Calculations with PBEsol in the unnamed code are used to find the volume per atom at which the pressure of Al2O (antifluorite) comes to -1.3 GPa, within 0.3 GPa. The available runs cover 14.596, 15.056, 15.517 and 16.439 Å³ and nothing in between.

At 16.439 Å³, the first calculation yields -5.3 GPa.

So far the result is too low, and a smaller volume means a higher pressure. That points the search toward 15.056 Å³, where the value becomes -1.3 GPa.

This result falls inside the tolerance, and the search stops here.